The aim here is to find the pressure at which NbN (rock salt) has a mean nearest-neighbour distance of 2.1889 Å, give or take 0.0005 Å. Each run uses PBEsol in SIESTA. Runs can be done only at 0, 1.5, 3 and 4.5 GPa, and at no other settings.

The search opens with a run at 0 GPa. The result is 2.1950 Å. The value so far is too high. Since pressure usually brings the atoms closer together, the next run uses 1.5 GPa, which gives 2.1916 Å.

A linear estimate from the last two runs points to about 2.7 GPa. The closest setting we can use is 3 GPa, and it gives 2.1886 Å. At 3 GPa the result is 2.1886 Å, which meets the target of 2.1889 Å. That took three runs.

Below is a summary of all runs, in the same order in which they were carried out.

```
pressure (GPa)  mean nearest-neighbour distance (Å)
0                                            2.1950
1.5                                          2.1916
3                                            2.1886
```